**Finding the share of Hf replaced by Ti that gives HfSe2 (CdI2 type) the wanted volume per atom**

Using r2SCAN+D3(BJ) in VASP 6.6.1, I search for the share of Hf replaced by Ti at which the volume per atom of HfSe2 (CdI2 type) equals 22.207 Å³, within 0.200 Å³. I can only run the calculation at the following settings: 0, 25, 50, 75 and 100 %.

The first run, at 50 %, gives 23.480 Å³.
That is too high, and a single run does not tell me which way to go, so I make a second run at 0 %. It gives 25.083 Å³.
A linear estimate based on the last two runs gives about 90 %. Since 100 % is the nearest setting available, I run it and find 21.767 Å³.
A straight line through the last two runs reaches the target at about 87 %. The nearest setting available is 75 %, which gives 22.628 Å³.
I have to stop here without a setting that works. The target, 22.207 Å³, falls between the results for 75 % and 100 %, and these are adjacent settings. The nearer result belongs to 75 % (22.628 Å³). Linear interpolation gives about 87 % for the target.